For MgZnCd3Te5 (Cm), the biaxial strain in the (001) plane is sought at which the strain normal to the plane equals −2.067 % to within 0.200 %. The calculations use r2SCAN in VASP. Calculations are possible at -2, -1, +1 and +2 % and at no other settings.

At −2 %, the first calculation yields 2.221 %. As a crystal that is stretched in a plane usually gets thinner across it, and the present result is too high, the setting +1 % lies on the appropriate side. Its run gives −1.100 %. The last two runs, joined by a straight line, point to about +1.9 %. At +2 %, the nearest setting available, the result is −2.203 %. The result lies within the tolerance of the target value, so the search is complete after three runs.